At which pressure does the lattice parameter a of ZrMoN2 (P-3m1) come to 2.913 Å, within a tolerance of 0.001 Å? Calculations with LDA, carried out in CP2K, are used to answer this. Runs were possible at 0, 2.5, 5 and 7.5 GPa only, and the discussion below is confined to these settings.

The search begins at 0 GPa, where the result is 2.921 Å. At 2.5 GPa, the calculation gives 2.912 Å. This setting was selected because the preceding value was too high and because pressure usually shortens the lattice parameters. As this value is within the tolerance of the target, the search is concluded, having required two runs in total. Between the runs, interpolation gives about 2.22 GPa as the setting at which the value would be exactly 2.913 Å.